**A prescribed band gap for NbAsO4 (Pna2_1) and the strain along [001] under uniaxial stress required to reach it**

The following question is considered: at which strain along [001] under uniaxial stress is a band gap of 2.717 eV obtained for NbAsO4 (Pna2_1), within 0.004 eV? It is answered by calculations with PBEsol in Quantum ESPRESSO. The settings open to calculation are restricted to 0, +0.8, +1.6 and +2.4 %.

A first calculation is made at 0 %, giving 2.801 eV. A value that is too high was obtained in the first run, which used the end point of the range of settings. The remaining settings all lie on one side of it, and +0.8 % is taken next. It gives 2.777 eV. A straight line drawn through the last two points meets the target at about +2.80 %. The next run is carried out at the nearest available setting, +2.4 %, with the result 2.716 eV. The deviation from the target of 2.717 eV is within the tolerance, so the search stops here, after three runs in all.